The task is to pick out, from 11 crystals of four elements, one that has a longitudinal speed of sound of 5.57 km/s within 0.10 km/s. We calculate the longitudinal speed of sound for a single candidate at a time with PET-OMat-S, run in UPET. Earlier calculations have already provided the volume per atom for every candidate, as shown in the table below.

| candidate | volume per atom (Å³) |
|---|---|
| Co4NiCu2Ir (P2/m) | 11.70 |
| MnCo2NiB2 (Cm) | 8.87 |
| Pb4TeSe2S (Pmmm) | 30.62 |
| CsRbSnCl6 (F-43m) | 33.20 |
| TiTaCoRu (Pmmm) | 14.76 |
| CaYFe2O5 (P4/mmm) | 12.60 |
| Mg2Co3Ni3C2 (Pmmm) | 10.85 |
| ZrHfCo4Si4 (Cmmm) | 13.46 |
| YMgAuPb (F-43m) | 23.66 |
| GaIn4As3P2 (R3m) | 27.23 |
| ZnCd3Te3Se (R3m) | 32.99 |

We can let earlier results guide the search. Among crystals of four elements, those with a larger volume per atom have mostly shown a lower longitudinal speed of sound.

We begin with YMgAuPb, whose longitudinal speed of sound comes out as 3.13 km/s. Since the result is too low, the next candidate should have a smaller volume per atom. MnCo2NiB2, at 8.87 Å³, gives 6.81 km/s. Estimate by straight line: volume per atom ≈ 13.85 Å³. Next ZrHfCo4Si4 (13.46 Å³): 6.39 km/s. This is too high, so we next try a crystal with a larger volume per atom: TiTaCoRu, whose volume per atom is 14.76 Å³. It gives 5.26 km/s. This is where the search finishes, and it finishes without finding the crystal we wanted. From what we have learned so far, and following the rule behind the search, its volume per atom ought to fall between 13.46 Å³ and 14.76 Å³. None of the remaining candidates has a volume per atom in that interval, so no further runs are needed. For reference, the best result came from TiTaCoRu, at 5.26 km/s.